## Finding the pressure that gives Ta2Co3Mo3 (Amm2) the wanted lattice parameter a

The question for Ta2Co3Mo3 (Amm2) is which pressure puts its lattice parameter a at 4.3504 Å, allowing 0.0030 Å either way. We find out with PBE calculations in SIESTA 5.4.2. Calculations were possible only at 0, 2.5, 5, 7.5 and 10 GPa.

Starting with 0 GPa, we get 4.3896 Å. The value so far is too high. Since pressure usually shortens the lattice parameters, the next setting should lie on the side that corrects this, so we try 5 GPa, which gives 4.3626 Å. Drawing a straight line through the last two results, we expect the target at about 7.3 GPa. The nearest setting we can use is 7.5 GPa. It gives 4.3501 Å. With this result inside the tolerance, we can stop the search.